Step by step: choosing the pressure for a wanted Fermi velocity in Nb (bcc)

In this example we wanted to know at which pressure the Fermi velocity of Nb (bcc) reached 5.670 ×10⁵ m/s, within 0.020 ×10⁵ m/s. We answered this with PBE calculations in GPAW. We restricted ourselves to 0, 5, 10 and 15 GPa, because no calculations could be carried out at any other setting.

As a starting point we chose 0 GPa. The result was 5.511 ×10⁵ m/s. We had started at one end of the range, and the result there was already too low. Because no setting lay further out on that side, the search could only continue in the other direction. The next run used 10 GPa and returned 5.792 ×10⁵ m/s. From the last two points, a straight line gave about 5.7 GPa for the target. The nearest available setting was 5 GPa. It gave 5.660 ×10⁵ m/s. This was within the tolerance, so the search stopped here.